The mean nearest-neighbour distance of V2TeSe3 (single layer) depends on the biaxial strain in its plane. We look for the setting that gives 2.532 Å, within 0.002 Å. Each run uses MACE-MPA-0 in MACE. Only a fixed set of settings is available: -2.4, -1.2, 0, +1.2 and +2.4 %.

We start at -2.4 %. The result is 2.515 Å.

Our current result is too low. Because stretching a crystal usually moves its atoms apart, we choose 0 % next. That run gives 2.533 Å. The result is within the tolerance, so no further run is needed.